## Required pressure for a target lattice parameter a in RuO2 (rutile)

Task: find the pressure at which the lattice parameter a of RuO2 (rutile) reaches 4.505 Å, within 0.002 Å. Calculations use optB88-vdW in CP2K. We can run at 0, 1.5, 3 and 6 GPa and at no other setting.

We begin at 0 GPa and get 4.525 Å. The last result was too high. The next step follows because pressure usually shortens the lattice parameters. It is 3 GPa, which gives 4.504 Å. This is within the tolerance. The search ends after two runs. Interpolated estimate for exactly 4.505 Å: about 2.86 GPa.